Our aim is to find the biaxial strain in the (0001) plane at which AlN (wurtzite) has a band gap of 5.31 eV, within 0.04 eV. To this end we carry out a series of G0W0@PBE calculations in VASP 6.6.1. Before these calculations were made, the crystal structures had been relaxed with a different method, PBEsol. In answering this, we are restricted to the settings at which a run can be made, namely 0, +1.2, +2.4 and +3.6 %.

We begin at 0 %, where the calculation yields 5.78 eV. A value that is too high at an end of the range tells us which way to go, since settings exist on one side only. The next step is +2.4 %, and this run gives 5.28 eV. That falls within the tolerance, so no further runs are needed, and the search is complete after two runs.